Determination of the pressure at which InAgO2 (R-3m) attains a target band gap

For InAgO2 (R-3m), the pressure giving a band gap of 0.49 eV, with a tolerance of 0.01 eV, was searched for. The calculations were carried out at the PBEsol level using Quantum ESPRESSO. For this search, computations are limited to the settings 0, 5, 10 and 20 GPa.

The starting point was 10 GPa, for which 0.42 eV was found. The first value lies below the target. To establish which way to proceed, a second run was carried out at 0 GPa. The result was 0.29 eV. A straight line through the last two runs reaches the target at about 15.4 GPa. The nearest available setting, 20 GPa, was used next and gave 0.49 eV. The value of 0.49 eV at 20 GPa satisfies the target. The search was ended after three runs.

All runs described above are listed in the table below in the order in which they were performed.

| pressure (GPa) | band gap (eV) |
|---|---|
| 10 | 0.42 |
| 0 | 0.29 |
| 20 | 0.49 |